Biaxial strain in the (001) plane and the volume per atom of Ti3Al2Cu2 (I4mm)

The task is to find the biaxial strain in the (001) plane at which Ti3Al2Cu2 (I4mm) has a volume per atom of 14.69 Å³, to within 0.03 Å³. Calculations with MACE-MPA-0, run in MACE, are used for this. The admissible settings are -4.5, -3, -1.5 and 0 %, and no values between them are computed.

A first calculation at 0 % gives 14.87 Å³.

So far the value is too high. It is known that stretching a crystal usually gives it more volume. The search therefore moves to −1.5 %, with the result 14.68 Å³. The target is reached within the tolerance after two runs, and the search ends here.